The aim is to identify, from 11 crystals of three elements, a crystal whose band gap equals 2.0 eV with a tolerance of 0.1 eV. Candidates are calculated one after another with PBEsol+D3(BJ) in GPAW. The calculations employ structures relaxed in advance with PBE. The mean atomic mass, already known for every candidate, is listed below.

\begin{tabular}{lrr}
\hline
candidate & structure & mean atomic mass (u) \\
\hline
Ag2IBr & P4/nmm & 105.64 \\
GaBBi2 & P3m1 & 124.62 \\
SnC2O6 & C222 & 26.53 \\
GaAlAs2 & P-4m2 & 61.64 \\
GaInN2 & Cm & 53.14 \\
Na4SeS & Amm2 & 33.83 \\
GaIn3Sb4 & Cm & 112.65 \\
CsNaAu2 & P4/mmm & 137.46 \\
Mg3AsP & Cmme & 35.76 \\
MgZn7O8 & Pm & 38.12 \\
KTlF4 & I4/mcm & 53.25 \\
\hline
\end{tabular}

Previous results for crystals of three elements reveal an inverse correlation: those with a higher mean atomic mass mostly exhibit a smaller band gap. This informs the order of evaluation.

For the first candidate, CsNaAu2, the calculated band gap is 0.0 eV. Since the result lies below the target, the next candidate should have a lower mean atomic mass. The choice is MgZn7O8 (38.12 u), giving 0.9 eV. The result is below the target, so SnC2O6, with a lower mean atomic mass of 26.53 u, is calculated next and gives 2.0 eV. This crystal therefore meets the criterion of 2.0 eV, and the search concludes after three runs.